We have 12 crystals of space group P6_3/mmc, and we want to find one with a minimum optical phonon frequency of 29.41 cm⁻¹, within 0.50 cm⁻¹. The minimum optical phonon frequency is calculated with rVV10 in VASP 6.6.1, one candidate at a time. The table below lists the volume per atom of each candidate, known from earlier calculations.

```
candidate,volume per atom (Å³)
MoTe2,26.7
MoS2,18.5
GaSe,25.8
ZrSe2,26.2
MoSe2,21.4
WSe2,21.5
BN,9.1
HfSe2,25.8
TiSe2,22.9
WTe2,26.8
InSe,31.0
InS,27.1
```

Earlier calculations on crystals of space group P6_3/mmc show a trend that guides our choice: crystals of this kind with a larger volume per atom mostly have a lower minimum optical phonon frequency.

We begin the search with WTe2. The result is 20.57 cm⁻¹. Too low. So the next pick has a smaller volume per atom. MoS2, with 18.5 Å³, gives 29.42 cm⁻¹. This matches the target of 29.41 cm⁻¹, so this crystal is the one we were looking for. The search took two runs.